# Tuning the density of BaHgF4 (R-3m) through the pressure

The question was at which pressure the density of BaHgF4 (R-3m) reached 7.38 g/cm³, within 0.03 g/cm³. We answered it with PBEsol calculations in VASP 6.6.1. The available settings were 0, 2, 4 and 8 GPa. No others could be used.

At 0 GPa, the first run gave 6.79 g/cm³. We had a value that was too low. The physics was clear: pressure raises the density. So 2 GPa came next. Its result was 6.96 g/cm³.

A linear estimate put the target at about 6.9 GPa. The next run used 8 GPa, the nearest setting. Result: 7.39 g/cm³. The target was 7.38 g/cm³, and this result fell within the tolerance. The search ended.